To find a band gap of 1.01 eV within 0.10 eV among 9 crystals of space group R3m that contain oxygen, we calculated the candidates one at a time with PBE in CP2K. All geometries were relaxed with PBEsol first, and the values here were calculated on those.

The candidates and their known values of mean atomic mass are listed below.

```
candidate,mean atomic mass (u)
BaHfO2,87
YAgSeO,73
ZnInAuO4,63
Mg2Zn3O5,32
YAgSO,61
Ca3AsPO8,27
Sc4ZnCdO8,35
YAgTeO,85
Sr3CaAl6O13,29
```

For crystals of space group R3m that contain oxygen, earlier results point to a rule: a higher mean atomic mass usually means a smaller band gap. That guides the choice of candidates.

A first calculation for Sc4ZnCdO8 gives a band gap of 3.34 eV.

That is too high, so next comes a crystal with a higher mean atomic mass: ZnInAuO4, at 63 u. It gives 0.00 eV.

A linear estimate from the last two results points to a mean atomic mass of about 55 u. The closest remaining candidate is YAgSO, at 61 u, and it gives 0.99 eV.

That fits, so the search stops with this crystal.